I searched for the pressure that gave IrO2 (rutile) a density of 11.870 g/cm³ within 0.009 g/cm³, calculating each setting with PBEsol in VASP. The calculations could only be run at 0, 1.5, 3 and 4.5 GPa.

Starting at 0 GPa, I got 11.699 g/cm³.

The result so far was too low, and pressure raises the density. That pointed to 1.5 GPa as the next setting, which gave 11.758 g/cm³.

From a linear estimate based on the last two runs, the target lay at about 4.3 GPa. I used 4.5 GPa, the nearest setting available, and got 11.874 g/cm³.

With that run inside the tolerance, the search was complete after three runs.